There are 8 crystals that contain oxygen to choose from, and the one wanted has an elastic constant C12 of 65 GPa, to within 2 GPa. Its elastic constant C12 is found by calculations with HSE06 in the unnamed code, done for one candidate after another. The formation energy of each candidate is already known from earlier calculations and is listed in the table below.

```
candidate,structure,formation energy (eV/atom)
Cd2SeO,P-4m2,-0.820
SrPbO3,cubic perovskite,-1.588
LuSiO,R-3m,-2.234
Ba2TiTaO6,Fm-3m,-3.121
KBaV2O6,Fm-3m,-2.415
AlGaCu2O4,R-3m,-1.801
Mg2Sc6O,Fm-3m,-0.667
ScSiO,R-3m,-2.180
```

For crystals that contain oxygen, previous calculations suggest that a higher formation energy usually goes together with a smaller value of the elastic constant C12. The search made use of this trend.

1. The search starts with Ba2TiTaO6, which gives 113 GPa.
2. The result lies above the target, so SrPbO3 is tried next, as its formation energy is higher (-1.588 eV/atom). It gives 70 GPa.
3. Since the result is above the target, a crystal with a higher formation energy is chosen next. This is Cd2SeO, whose formation energy is -0.820 eV/atom, and it gives 66 GPa.

This result is close enough to the target of 65 GPa, so the search ends with this crystal after three runs.